We search 12 crystals that contain indium for a band gap of 1.26 eV, within 0.05 eV, using WC calculations in GPAW, one candidate after another. Before these calculations, the structures had been relaxed with another method, PBEsol. Below, the known mean atomic mass of each candidate is listed:

| candidate | structure | mean atomic mass (u) |
|---|---|---|
| Al2GaIn2Sb5 | Imm2 | 96.2 |
| Ga2In2Bi3Sb | Pm | 139.7 |
| AlIn4As5 | Cm | 86.1 |
| AlIn2Sb3 | I-4m2 | 103.7 |
| InCo3O6 | R3 | 38.8 |
| AlInO3 | C2/m | 38.0 |
| InSe | Pnnm | 96.9 |
| GaInSb2 | P3m1 | 107.0 |
| LiIn2AgSe4 | I-4 | 82.5 |
| GaInSbAs | Cm | 95.3 |
| TaNbIn2Se4 | P-6m2 | 102.4 |
| Li3InH8N4 | I-4 | 12.5 |

Earlier results for crystals that contain indium show that those with a higher mean atomic mass mostly have a smaller band gap, and this guides the choice. As a first candidate, GaInSb2 gives 0.00 eV. With the value below the target, InCo3O6 is chosen for its lower mean atomic mass of 38.8 u. It yields 0.45 eV. That is too low, so the next candidate should have a lower mean atomic mass: Li3InH8N4, with 12.5 u. It gives 1.23 eV. This crystal matches the target of 1.26 eV within the tolerance, so it is the one we were looking for.